**Search over biaxial strain in the (010) plane for a chosen strain normal to the plane of ZrO2 (Pca2_1)**

I want the biaxial strain in the (010) plane at which ZrO2 (Pca2_1) has a strain normal to the plane of 1.252 %, to within 0.200 %. The runs are PBEsol calculations in VASP. My calculations are restricted to -3, -1.5, +1.5 and +3 %, so the answer has to come from those runs.

Run 1, at +3 %, gives -2.063 %. The value so far is too low. Since a crystal that is stretched in a plane usually gets thinner across it, I moved to +1.5 %, which gives -1.071 %. The linear estimate from the last two runs is about -2.0 %. Nearest setting available: -1.5 %. Result: 1.112 %. The result matches the target of 1.252 % closely enough, so I end the search.